# Mn2AlCo4Ge (P4/mmm): the strain along [001] under uniaxial stress for a given density

The task is to find the strain along [001] under uniaxial stress at which Mn2AlCo4Ge (P4/mmm) has a density of 8.131 g/cm³, within 0.006 g/cm³. The calculations use PBEsol in GPAW 26.7.0. Runs are possible only at -1.5, 0, +1.5 and +3 %.

A first calculation at +1.5 % yields 8.152 g/cm³. So far the value is too high. It is known that stretching a crystal usually lowers its density. This points to +3 % as the next setting. The result is 8.120 g/cm³. The search ends without a match. Between the neighbouring settings +1.5 % and +3 %, the results bracket 8.131 g/cm³. Neither is close enough. The best is +3 %, with 8.120 g/cm³. A straight line puts the target at about +2.5 %.